At what strain along [11-20] under uniaxial stress does the volume per atom of Y (hcp) come to 32.75 Å³, give or take 0.02 Å³? This search answers the question with PET-OMat-S calculations run in UPET 0.3.1. Runs are available at -1.5, -0.75, 0, +0.75 and +1.5 % and at no other settings.

The search opens with a run at 0 %, which gives 32.86 Å³. The value obtained so far is too high. Since stretching a crystal usually gives it more volume, the next run uses -1.5 %, which gives 32.64 Å³. The linear estimate from the last two runs is about -0.75 %. The nearest setting we can use is -0.75 %, and it gives 32.75 Å³. That is within the tolerance, and the search stops here, after three runs in total.